The change in volume per atom of GeO2 (rutile) as a function of pressure: work so far

The question for GeO2 (rutile) is at which pressure its change in volume per atom reaches -3.56 %, within 0.20 %. We answer it with PET-MAD-S 1.6 calculations in UPET 0.3.1. We can run the calculation at 3, 6, 9 and 12 GPa, but not at settings between these values.

The search begins at 3 GPa, with a result of -1.25 %. The first run already used the setting at the end of the range, and its value came out too high. Only settings on one side remain, so the next run used 9 GPa, which gave -3.46 %. That meets the target of -3.56 % within the tolerance, which ends the search after two runs.